Of 13 crystals of three elements, one was sought with a band gap of 0.56 eV, within 0.10 eV. The band gap was calculated candidate by candidate, using LDA in Quantum ESPRESSO. The calculations started from structures already relaxed with PBE. Candidates, with their mean atomic mass already known:

```
candidate  structure  mean atomic mass (u)
RuBiO3           R3c                  71.6
NaLiH2        P4/mmm                   8.0
CoNiSi4         R-3m                  38.3
Al4SbAs3       P-43m                  56.8
Mg2Mn2N       P4/mmm                  34.5
YAlO3           R-3c                  32.8
K2PtBr6        Fm-3m                  83.6
Al2Ga3N5       I-4m2                  33.3
Al2GaP3         Imm2                  36.1
SrMgCl4         R-3m                  42.3
Al2GaSb3        Imm2                  81.5
Co3NiSi4          R3                  43.5
LaWSb3          Pbcm                 137.6
```

Earlier results for crystals of three elements showed that those with a higher mean atomic mass mostly had a smaller band gap. This guided the choice of candidates.

The first crystal calculated was NaLiH2, with a result of 3.38 eV.

To bring the value down toward the target, a higher mean atomic mass was tried: Al4SbAs3, at 56.8 u, which gave 0.61 eV.

Its result lay within the tolerance, so this was the crystal looked for. The search ended after two runs.